Among 14 films with (100) faces, find one with an ionisation energy of 5.1 eV (tolerance 0.1 eV). Calculations: HSE06@PBE in GPAW 26.7.0, one candidate per run. Geometries come from an earlier relaxation with PBE.

Earlier calculations give the band gap of each candidate:

| candidate | crystal structure | film | band gap (eV) |
|---|---|---|---|
| Al3B2P5(100) | Imm2 | 3.6 Å | 2.183 |
| HfO2(100) | P4_2/nmc | 10.8 Å | 5.516 |
| Al2GaAs3(100) | Imm2 | 6.1 Å | 0.960 |
| GaInN2(100) | Pmn2_1 | 10.2 Å | 1.636 |
| Rb2S3(100) | Cmc2_1 | 7.6 Å | 2.686 |
| Cd2HgTe3(100) | I-4m2 | 7.1 Å | 1.762 |
| NaLiC2(100) | Imm2 | 6.1 Å | 4.453 |
| Te5Se(100) | C2 | 11.7 Å | 0.991 |
| YTaO4(100) | P2_1 | 5.2 Å | 4.677 |
| LiBeAs(100) | P4/nmm | 11.3 Å | 1.841 |
| As2Te3(100) | C2/m | 13.9 Å | 0.883 |
| AlGaO3(100) | C2/m | 5.9 Å | 4.704 |
| Na4ZrCO6(100) | C2 | 4.7 Å | 3.926 |
| Al2SeS(100) | Pmn2_1 | 7.5 Å | 2.010 |

Among films with (100) faces, those with a larger band gap have mostly had a higher ionisation energy in earlier results. That guides which candidate to try.

I started with YTaO4(100). Its ionisation energy comes out as 7.9 eV. Above the target. A smaller band gap is tried with As2Te3(100) (0.883 eV), which gives 5.1 eV. It matches 5.1 eV, which ends the search after two runs.